This section seeks the biaxial strain in the (110) plane that brings the band gap of KHF2 (I4/mcm) to 7.422 eV within 0.020 eV, using a series of LDA calculations in VASP. The set of settings at which calculations were possible is limited to -2.4, -1.2, 0, +1.2 and +2.4 %.

The starting point is −1.2 %, for which the calculation returns 7.327 eV. Being too low, the first value calls for a second run, since the appropriate direction cannot be inferred from one result. At −2.4 %, the value is 7.417 eV. Since this agrees with the target of 7.422 eV to within the tolerance, the search concludes after two runs.